# Tuning the band gap of MoO3 (single layer) by biaxial strain in its plane

The question is which biaxial strain in its plane brings the band gap of MoO3 (single layer) to 2.38 eV, within 0.02 eV. Each run uses rSCAN in VASP. All crystal structures had first been relaxed with PBEsol. The search is limited to runs at 0, +0.75, +1.5 and +3 %.

The first run, at 0 %, gives 1.95 eV. The first run sat at the edge of the settings and fell short. Only one side is left to try. +1.5 % comes next and yields 2.17 eV. A straight line through the last two runs reaches the target at about +2.93 %. The nearest available setting, +3 %, gives 2.37 eV. The result lies within tolerance, and the search is complete after three runs.